At which strain along [001] under uniaxial stress does the density of CuWPb2O6 (I4/m) come to 9.891 g/cm³, within 0.009 g/cm³? This is determined below with PBEsol in VASP 6.6.1. The settings considered here are restricted to 0, +1, +2 and +3 %.

At +3 %, a value of 9.825 g/cm³ is obtained. It is known that stretching a crystal usually lowers its density. With the current value too low, the calculation was therefore repeated at +2 %, which yielded 9.873 g/cm³. The change was in the correct direction but insufficient. A run further on, at +1 %, yields 9.919 g/cm³. The search therefore ends without a suitable setting. Although 9.891 g/cm³ is bracketed by the results for +1 % and +2 %, neither is close enough. +2 % comes nearest, giving 9.873 g/cm³. By linear interpolation, the target would be reached at about +1.6 %.